### Thickness of a film with (001) faces as a means of setting the density of states near the Fermi level of Ti2N (rutile)

Using the unnamed code at the PBE level, we search for the thickness of a film with (001) faces at which Ti2N (rutile) attains a density of states near the Fermi level of 0.913 states/eV per atom, to within 0.008 states/eV per atom. The settings considered here are limited to 4.6, 6.1, 7.6 and 9.1 Å.

The search begins at 4.6 Å, where the value is 1.078 states/eV per atom.

With the extreme setting yielding an excessive value in the first run, the remaining candidates all lie on a single side. The subsequent calculation at 7.6 Å returns 0.970 states/eV per atom.

The last step moved in the right direction but not far enough, so the next run is at 9.1 Å, further along. It gives 0.911 states/eV per atom.

As this matches 0.913 states/eV per atom within the tolerance, the procedure is complete after three runs.